The question is which of 11 crystals of space group I4/mmm has an elastic constant C33 of 283 GPa, within 4 GPa. The elastic constant C33 is calculated with rigid-ion Morse in LAMMPS 22 Jul 2025, for one candidate at a time. The following table collects known values. It lists the volume per atom of each candidate, as found in earlier calculations.

| candidate | volume per atom (Å³) |
|---|---|
| Ba2ZrO4 | 17.0 |
| Sr3Al2O6 | 13.1 |
| Ba3Zr2O7 | 16.1 |
| Ca4ZnO5 | 12.9 |
| Sr2TiO4 | 13.8 |
| CaZn2O3 | 11.0 |
| Mg4ZnO5 | 9.4 |
| Mg4MnO5 | 9.8 |
| Ba2SnO4 | 16.4 |
| Sr2SiO4 | 12.5 |
| Ba3Sn2O7 | 15.4 |

Among crystals of space group I4/mmm, the volume per atom and the elastic constant C33 mostly move in opposite directions. So a larger volume per atom points to a lower elastic constant C33. This guides the next choice. CaZn2O3 is the first candidate. Its elastic constant C33 is 278 GPa. The result is too low. The next candidate is Mg4MnO5, with a smaller volume per atom of 9.8 Å³. It gives 282 GPa. This crystal fits. Two runs were made in all.